We look for the number of layers at which SnO (Pnma) has an electron affinity of 3.175 eV. A deviation of up to 0.020 eV is accepted. Each run is an LDA calculation with VASP 6.6.1. The crystal structures were relaxed beforehand with rVV10. Runs are only possible at 1, 2, 3 and 4 layers.

The search begins at 2 layers, with a result of 3.363 eV. Too high so far. We do not yet know which way to move, so we test 4 layers. This gives 3.535 eV.

That step moved away from the target. Going the other way, we try 1 layer. This gives 3.183 eV. That is close enough to 3.175 eV. We stop after three runs.